Adjusting biaxial strain in the (0001) plane to reach a chosen mean nearest-neighbour distance in Hf2Se3S (P3m1)

This search looks for the biaxial strain in the (0001) plane at which Hf2Se3S (P3m1) reaches a mean nearest-neighbour distance of 2.6090 Å, within 0.0006 Å. I ran the calculations with MACE-MPA-0+D3(BJ) in MACE 0.3.16. My runs are restricted to a fixed set of settings, namely -1.5, -1, -0.5 and 0 %.

I started at 0 % and obtained 2.6203 Å. At this point the result is too high. I know that stretching a crystal usually moves its atoms apart, so the next setting to try is -0.5 %. It gave 2.6165 Å. The linear estimate from the two latest runs is -1.49 %. Taking the nearest setting, -1.5 %, I obtained 2.6090 Å. With 2.6090 Å at -1.5 %, the target of 2.6090 Å is met after three runs.